# Finding the strain along [010] under uniaxial stress that gives TaCoRhRu (Pmmm) the wanted volume per atom

Task: find the strain along [010] under uniaxial stress at which the volume per atom of TaCoRhRu (Pmmm) reaches 13.975 Å³, within 0.010 Å³. Calculations use PET-OMat-S in UPET 0.3.1. The run grid is fixed at -3, -1.5, 0, +1.5 and +3 %. Points between these settings cannot be run.

The first run is at 0 %. It gives 13.909 Å³.
It is known that stretching a crystal usually gives it more volume. The value is too low, so +1.5 % is the next setting. It gives 13.972 Å³.
The result is close enough to 13.975 Å³. The search ends here, after two runs.